InP (zinc blende): finding the biaxial strain in the (001) plane that gives a chosen minimum direct gap

Which biaxial strain in the (001) plane puts the minimum direct gap of InP (zinc blende) at 0.23 eV, within 0.01 eV? Calculations with PBEsol in GPAW 26.7.0 settle it. The crystal structures used here were relaxed with PBE first. Runs are only available at -0.5, 0, +0.5 and +1 %.

I started at 0 % and got 0.34 eV.

Too high. With one point the direction is unclear, so a second run at +1 % gives 0.23 eV.

That meets the target of 0.23 eV within the tolerance, so no further runs are needed.